Search for the strain along [100] under uniaxial stress that gives TiTaSi2Ge2 (F222) a target density

The question is at which strain along [100] under uniaxial stress the density of TiTaSi2Ge2 (F222) reaches 8.06 g/cm³, within 0.01 g/cm³. Calculations with PBEsol in VASP answer it. No runs can be made at settings other than -2.25, -1.5, -0.75 and 0 %.

At 0 %, the first run gives 8.02 g/cm³. Status: the value is too low. Known relation: stretching a crystal usually lowers its density. Next setting: -1.5 %. Result: 8.10 g/cm³. A linear estimate from the last two runs gives about -0.75 %. The closest setting available is -0.75 %. The run there gives 8.06 g/cm³. This value is within the tolerance around the target of 8.06 g/cm³. The search is complete after three runs.